### Memo: biaxial strain in the (001) plane needed to reach a target minimum direct gap for Ba3ZrTi2O9 (Pmm2)

The task is to locate the biaxial strain in the (001) plane at which Ba3ZrTi2O9 (Pmm2) reaches a minimum direct gap of 2.41 eV, with a tolerance of 0.01 eV. Calculations were done with LDA in SIESTA. Structures used here had been relaxed beforehand with r2SCAN. Only the following settings can be checked: 0, +1.2, +2.4 and +3.6 %.

At +2.4 %, the starting point, the result is 2.34 eV. That is too low, and one run does not show which way to go. A second run at +1.2 % gives 2.41 eV. The result meets the target (2.41 eV) within tolerance. Search complete.